At what strain along [110] under uniaxial stress does the transverse strain of Ca2ZnN2 (I4/mmm) come to -0.220 %, within 0.040 %? To answer this, we ran calculations with optB88-vdW in VASP at a sequence of settings. Only the settings -2.4, -1.2, +1.2 and +2.4 % were available for runs, and no values between them have been computed.

We began at -1.2 % and obtained 0.216 %.

The value obtained so far was too high, and since a crystal that is stretched in one direction usually shrinks across it, the search moved to +1.2 %, which gave -0.202 %.

The result matches the target of -0.220 % within the tolerance, and with two runs made the search was finished.